The question was at which pressure the volume per atom of LaLuAl2O6 (P-3m1) would reach 12.042 Å³, within 0.060 Å³, and we answered it with r2SCAN calculations in VASP 6.6.1. Only the settings 0, 5, 10, 15 and 20 GPa are admissible for the calculations.

We opened with a run at 20 GPa. It returned 11.265 Å³.

Since pressure lowers the volume per atom, and our value was too low, we went to 15 GPa next. It came out at 11.497 Å³.

We drew a straight line through the last two points, which hit the target near 3.3 GPa. We ran at 5 GPa, the closest setting we had, and got 12.046 Å³.

This was close enough to 12.042 Å³, so no further runs were needed.